### Formation energy among crystals that contain gold

The question addressed here is which of 12 crystals that contain gold has a formation energy of −1.767 eV/atom, within 0.030 eV/atom. The formation energy is calculated for one candidate at a time with SevenNet-0 in SevenNet 0.13.0. The candidates and their known values of the mean atomic mass are presented in the following table.

| candidate | structure | mean atomic mass (u) |
|---|---|---|
| La2AuSi3Ge3 | Amm2 | 86 |
| AlAuTe2 | P3m1 | 120 |
| LaCuAuGe2 | I-4m2 | 109 |
| K2Au2I3Cl3 | Fmm2 | 96 |
| ScGaAu2Se4 | P-3m1 | 103 |
| KAuF4 | I4/mcm | 52 |
| Nb2Au3 | I4/mmm | 155 |
| AuSb2 | fluorite | 147 |
| ZnGaAu | P-62m | 111 |
| Ga2AuPb2 | Aea2 | 150 |
| AuAsO3 | C2/c | 64 |
| Sc2Nb2AgAu | Cm | 97 |

For crystals that contain gold, the mean atomic mass and the formation energy have been found to rise together in most cases, which informs the selection of the next candidate.

The first candidate is Ga2AuPb2, and its formation energy comes out at −0.066 eV/atom. Since the value exceeds the target, the search turns to a crystal with a lower mean atomic mass, namely KAuF4 (52 u). The result is −1.764 eV/atom. The result matches the target of −1.767 eV/atom, so this crystal is the one sought, found after two runs.